**Matching a set volume per atom within a group of crystals of space group I4_1/amd**

Which of 13 crystals of space group I4_1/amd has a volume per atom of 13.0 Å³, within 0.8 Å³? We calculate the volume per atom for one candidate at a time. Each run uses TPSS in VASP 6.6.1. The table below lists the candidates with their known mean atomic mass.

| candidate | mean atomic mass (u) |
|---|---|
| CaCrO4 | 26.0 |
| LaSi2 | 65.0 |
| CaMoO4 | 33.3 |
| LaGe2 | 94.7 |
| SnO2 | 50.2 |
| LiYO2 | 32.0 |
| LiGaO2 | 27.2 |
| LiInO2 | 38.4 |
| LaVO4 | 42.3 |
| LiAlO2 | 16.5 |
| Sb | 121.8 |
| LaGa2 | 92.8 |
| Sn | 118.7 |

For crystals of space group I4_1/amd, earlier results link two properties. A higher mean atomic mass mostly comes with a larger volume per atom. We pick candidates with this in mind.

We begin with LiGaO2, which gives 8.8 Å³. We are below the target. Next is SnO2, with a higher mean atomic mass of 50.2 u. Its result is 14.0 Å³. The last two results give a linear estimate. The target should lie at a mean atomic mass of about 45.8 u. Among those left, LaVO4 is closest at 42.3 u. It yields 15.5 Å³. Here the rule of thumb does not hold. The result for LaVO4 went the wrong way. The mean atomic mass is not the only thing that counts. We try further candidates. We are above the target. Next is CaMoO4, with a lower mean atomic mass of 33.3 u. Its result is 15.3 Å³. The last result is too high. We therefore try LiYO2, whose mean atomic mass of 32.0 u is lower. This gives 12.7 Å³. The tolerance is met. We have found the crystal we were looking for.